Using VASP with PBEsol, a series of runs is made to locate the pressure at which the Fermi velocity of CoPt (WC type) matches 3.69 ×10⁵ m/s to within 0.01 ×10⁵ m/s. Runs may be carried out at 0, 2, 4, 6 and 8 GPa, and at no other settings.

Starting at 0 GPa yields 3.67 ×10⁵ m/s. Next is 2 GPa, which gives 3.69 ×10⁵ m/s. It was chosen because the first run, at an extreme of the range, gave a value below the target, so only one side of the range was left to search. With this the target of 3.69 ×10⁵ m/s is met to within tolerance, and no further runs are needed.